### Determination of the strain along [11-20] under uniaxial stress that yields a prescribed minimum direct gap in AlGa3O6 (R3)

A sequence of runs with LDA in CP2K is carried out to identify the strain along [11-20] under uniaxial stress at which the minimum direct gap of AlGa3O6 (R3) equals 3.302 eV within 0.020 eV. The calculations were carried out on structures that had already been relaxed with PBEsol. The settings considered here are restricted to 0, +1.2, +2.4 and +3.6 %.

At 0 %, a value of 3.388 eV is obtained. The first calculation used the setting at one end of the range and gave a value above the target. The search was accordingly restricted to the remaining side, where +1.2 % yielded 3.306 eV. With this value, the target of 3.302 eV is met within the tolerance, so the search was ended after two runs.